## Bulk modulus of C (P6_3/mmc) as a function of biaxial strain in the (0001) plane

Sought here is the biaxial strain in the (0001) plane at which C (P6_3/mmc) attains a bulk modulus of 137.87 GPa, within 1.00 GPa, as calculated with rev-vdW-DF2 in Quantum ESPRESSO 7.5. For this search, the permitted settings are 0, +0.5, +1 and +1.5 % and no others.

The first run, at 0 %, gives 159.69 GPa. A value that is too high, from a first run at an extreme setting, leaves settings on one side only. Next in line was +0.5 %, which gave 151.93 GPa.

According to a straight line through the last two runs, about +1.41 % should meet the target. The run at +1.5 %, the closest setting, gives 138.13 GPa. This lies within the tolerance, and the search ends here.

All runs described above are listed below in the order in which they were made.

\begin{tabular}{lr}
\hline
strain (\%) & bulk modulus (GPa) \\
\hline
0 & 159.69 \\
0.5 & 151.93 \\
1.5 & 138.13 \\
\hline
\end{tabular}